Goal: among 10 crystals of space group P3m1, one with an elastic constant C12 of 35.8 GPa, within 2.0 GPa. Candidates run one by one with PET-MAD-S 1.6+D3(BJ) in UPET 0.3.1.

Mean nearest-neighbour distance for each candidate, from earlier calculations:

| candidate | mean nearest-neighbour distance (Å) |
|---|---|
| Mg2TeS | 2.527 |
| Ca2BrCl3 | 2.768 |
| Zr2HfSe3S3 | 2.599 |
| Hf2Se3S | 2.623 |
| SiPbC2 | 1.971 |
| GaInAsN | 2.190 |
| Ge4SeS7 | 2.419 |
| BeCdSeS | 2.287 |
| In4SeS3 | 2.552 |
| CsRbTiF6 | 2.131 |

The choice is guided by earlier results for crystals of space group P3m1: where the mean nearest-neighbour distance is larger, the elastic constant C12 is mostly lower.

Start with GaInAsN. Its elastic constant C12 is 61.8 GPa. This is too high, so a crystal with a larger mean nearest-neighbour distance is taken next: Mg2TeS, whose mean nearest-neighbour distance is 2.527 Å. It gives 34.8 GPa. This is the crystal sought, found after two runs.